In this example we search among 12 crystals that contain nitrogen. The goal is an effective electron mass of 0.49 mₑ, within 0.01 mₑ. We run PBE calculations in Quantum ESPRESSO, one candidate after another. Before we start, let us look at what is known. Earlier calculations provide the minimum direct gap of each candidate. The table lists them.

```
candidate   structure  minimum direct gap (eV)
YAl3N4          Pm-3m                     1.43
ZnSiN2            R3m                     0.63
Y2Al3BN6         P3m1                     1.75
ScAl2BN4           Pm                     3.21
B2PN            P-4m2                     0.50
ZrSi5N8           I-4                     3.30
Be2InN2Cl       P-6m2                     0.82
Y3Sc2GaN6        P3m1                     1.04
ScBN2          Pna2_1                     1.92
Sc3AlGa2N6         Cm                     2.42
Ga3InN4            Pc                     0.96
Y2Sc2Al3N7       R-3m                     1.31
```

We can use earlier results for crystals that contain nitrogen. In these, a larger minimum direct gap usually comes with a larger effective electron mass. So the minimum direct gap helps us choose.

The first candidate is Sc3AlGa2N6. Its effective electron mass comes out as 0.32 mₑ. The value lies below the target. The next candidate should have a larger minimum direct gap. ScAl2BN4 has 3.21 eV, and it gives 0.49 mₑ. This crystal is the one we wanted. The search ends after two runs.